Selecting one of the crystals that contain tin by its maximum zone-centre phonon frequency without LO shift

The question here is which of 12 crystals that contain tin has a maximum zone-centre phonon frequency without LO shift of 749.73 cm⁻¹, to within 30.00 cm⁻¹. I calculated the maximum zone-centre phonon frequency without LO shift of the candidates one after another with PBEsol, using GPAW. The table below gives the known mean atomic mass of every candidate.

| candidate | structure | mean atomic mass (u) |
|---|---|---|
| TiSnO4 | Cmmm | 38.43 |
| Hg2Sn | antifluorite | 173.30 |
| SnPb3Te3Se | P4/mmm | 150.26 |
| CuSn | P4/nmm | 91.13 |
| SnPb3S4 | Pm-3m | 108.57 |
| K2HgSnTe4 | I-42m | 113.49 |
| HfTi2SnO8 | P2 | 43.41 |
| Sn4Te3Se | P4/mmm | 117.08 |
| WSnTe8 | P422 | 132.33 |
| CdSnS2 | R-3m | 73.81 |
| SnO2 | P3_221 | 50.24 |
| InSn | CsCl type | 116.76 |

Among crystals that contain tin, a higher mean atomic mass has in earlier calculations mostly gone together with a lower maximum zone-centre phonon frequency without LO shift, and I relied on this to choose the next candidate.

I started the search with InSn, whose maximum zone-centre phonon frequency without LO shift came out as 89.88 cm⁻¹. That is too low. Moving to a lower mean atomic mass, I calculated TiSnO4, whose mean atomic mass is 38.43 u, and found 763.64 cm⁻¹. This matches the target of 749.73 cm⁻¹ within the tolerance, so the search ended here after two runs.